# The pressure at which Al4GaAsP4 (R3m) reaches the volume per atom I was after

My question here is simple: what pressure brings the volume per atom of Al4GaAsP4 (R3m) to 20.6 Å³, give or take 0.1 Å³? To find out, I ran GFN1-xTB calculations in tblite. Only the following settings could be computed: 0, 2, 4, 6 and 8 GPa.

I began with 0 GPa, which gives 21.6 Å³. So far the value was too high. It is well established that pressure lowers the volume per atom, so the next setting to try was 4 GPa, and it gave 20.6 Å³. This falls within the tolerance, and I stopped there.